Among 13 crystals that contain germanium, one with an elastic constant C44 of 45.16 GPa (tolerance 3.00 GPa) is sought. The elastic constant C44 is calculated candidate by candidate using PET-OMat-S in UPET. The candidates and their volume per atom, taken from earlier calculations, are shown below.

\begin{tabular}{lrr}
\hline
candidate & structure & volume per atom (Å³) \\
\hline
SiGe & wurtzite & 21.947 \\
CaSiGe & R3m & 23.492 \\
ZrCo6Ge5Sn & P-6m2 & 13.766 \\
Si7Ge2C & R3m & 18.914 \\
Ti3Nb3SiGe2 & P-62m & 16.403 \\
Li2GeN2 & I4/mmm & 14.878 \\
TaIrRuGe & P4mm & 15.094 \\
TiSi3Ge4 & P-43m & 23.152 \\
FeCo3Ni3Ge & P4mm & 11.152 \\
CdCuGe2P4 & I-4 & 21.015 \\
TiAgGe & P-62m & 17.018 \\
ZrVCo6Ge5 & P-6m2 & 13.093 \\
TiNiGe & half-Heusler & 15.124 \\
\hline
\end{tabular}

For crystals that contain germanium, previous results suggest that the elastic constant C44 is mostly lower when the volume per atom is larger, and the candidates are chosen with this in mind.

The search starts with TaIrRuGe, which gives 57.91 GPa. Too high, so Ti3Nb3SiGe2 is chosen next for its larger volume per atom of 16.403 Å³. Its result is 100.77 GPa. Against expectation, the value for Ti3Nb3SiGe2 is further from the target, so the volume per atom is only part of the picture. As the result is too high, the search moves to a larger volume per atom, choosing TiSi3Ge4 (23.152 Å³). This gives 29.17 GPa. A linear estimate from the last two results points to a volume per atom of roughly 21.645 Å³. The closest remaining candidate is SiGe, at 21.947 Å³, which gives 44.24 GPa. The search ends with SiGe, whose value of 44.24 GPa meets the target of 45.16 GPa. In total, four runs were made.